## Going through crystals that contain indium to hit a chosen density

The question is which of 12 crystals that contain indium reaches a density of 5.33 g/cm³, give or take 0.07 g/cm³. Each candidate gets its own MACE-MPA-0 calculation in MACE.

Here's the mean atomic mass of each candidate, which we already know:

| candidate | structure | mean atomic mass (u) |
|---|---|---|
| Ti4In2NO | P-3m1 | 56.4 |
| In2S3 | R-3c | 65.2 |
| AlIn3As3N | P3m1 | 76.3 |
| InCuSi2O6 | R3 | 33.1 |
| InPb | I-4m2 | 161.0 |
| GaIn3N4 | R3m | 58.8 |
| Li2InNi | F-43m | 46.8 |
| Al3InO6 | Pm | 29.2 |
| GaIn3Sb4 | R3m | 112.7 |
| InSbAsP | Pmm2 | 85.6 |
| Sc3Zn2InO8 | Cm | 36.3 |
| GaInCdO4 | Imma | 51.6 |

For crystals that contain indium, a higher mean atomic mass has mostly gone with a higher density in earlier results, so that's a useful guide here. We start with In2S3, and its density comes out at 4.78 g/cm³. Since the result is below the target, we pick InSbAsP with its higher mean atomic mass of 85.6 u. That gives 6.09 g/cm³. Fitting a straight line through the last two results, we'd want a mean atomic mass of roughly 73.8 u. AlIn3As3N comes closest among the rest at 76.3 u. It gives 5.26 g/cm³. That's within the tolerance of the target, so we have found our crystal.